The target is a volume per atom of 9.32 Å³ for NbB2 (P6/mmm), with a tolerance of 0.01 Å³. The pressure is varied, and each setting is calculated with SevenNet-l3i5 in SevenNet. Only the values 0, 2, 4 and 6 GPa can be sampled in the calculations.

The starting point is 0 GPa. It gives 9.38 Å³.
The value is too high at this point. We moved to 2 GPa, since pressure lowers the volume per atom. The new value is 9.32 Å³.
This is within the tolerance of the target. The search ends here.